Runs with GFN1-xTB in tblite are used to find the biaxial strain in the (001) plane at which Si2GeN4 (P2_1/m) reaches a volume per atom of 11.70 Å³. A deviation of up to 0.02 Å³ is accepted. Calculations can be done for -3, -2, -1 and 0 % and for no other setting.

The first run, at 0 %, gives 11.83 Å³.

The current value is too high. The next setting follows from physics, because stretching a crystal usually gives it more volume. We choose −1 %. It yields 11.69 Å³. This is within the tolerance of the target, 11.70 Å³. The search ends here, after two runs.